For HfNbCN (R3m), we look for the strain along [1-100] under uniaxial stress at which the mean nearest-neighbour distance equals 2.199 Å to within 0.002 Å. Each run uses LDA in VASP. We can run the calculation at -3, -1.5, 0, +1.5 and +3 %, but not at any other setting.

The first run, at 0 %, gives 2.217 Å.

The current result is too high, and stretching a crystal usually moves its atoms apart. The search accordingly continues with -3 % and obtains 2.192 Å.

Drawing a straight line through the last two points gives about -2.2 %. The nearest setting we can use, -1.5 %, yields 2.204 Å.

The search ends without a match. Settings -3 % and -1.5 % are neighbours, and their results enclose 2.199 Å, yet both fall outside the tolerance. Closest is -1.5 % at 2.204 Å. Linear interpolation puts the target near -2.1 %.